Suppose we need a crystal with an ionisation energy of 6.868 eV, within 0.100 eV, and we have 13 films with (11-20) faces to choose from. The ionisation energy is calculated with HSE06@PBE in GPAW, one candidate at a time. It is important to know that the atomic positions and cell shapes came from an earlier relaxation with PBEsol.

For each candidate we also know the band gap from previous calculations. These values are collected in the following table.

| candidate | crystal structure | film | band gap (eV) |
|---|---|---|---|
| MgCdTeS(11-20) | P3m1 | 8.6 Å | 2.7 |
| MgZnO2(11-20) | P3m1 | 9.8 Å | 3.9 |
| Li2NbBiO6(11-20) | R-3 | 10.4 Å | 2.4 |
| NaBiS2(11-20) | R-3m | 6.0 Å | 1.0 |
| AlGaSbP(11-20) | R3m | 8.2 Å | 1.4 |
| MgZn3Se2S2(11-20) | P3m1 | 5.9 Å | 3.6 |
| GaAlN2(11-20) | R3m | 4.7 Å | 2.6 |
| LiYS2(11-20) | R-3m | 7.7 Å | 3.3 |
| MgZnS2(11-20) | R3m | 5.8 Å | 3.9 |
| ZnS(11-20) | wurtzite | 5.7 Å | 4.0 |
| NaLiCl2(11-20) | R-3m | 7.5 Å | 6.1 |
| CaCdF4(11-20) | R-3m | 5.7 Å | 5.9 |
| Ca2IN(11-20) | R-3m | 7.5 Å | 2.3 |

To choose among the candidates, we rely on earlier results for films with (11-20) faces. In those, a larger band gap has mostly been accompanied by a higher ionisation energy. The first candidate is LiYS2(11-20), and the calculation gives an ionisation energy of 5.686 eV. The result is too low. Following our rule, we turn to ZnS(11-20), which has a larger band gap of 4.0 eV, and obtain 7.037 eV. The result is too high. Following our rule, we turn to MgZnS2(11-20), which has a smaller band gap of 3.9 eV, and obtain 6.862 eV. Since this result falls within the tolerance, we have found the crystal that matches 6.868 eV, after three runs.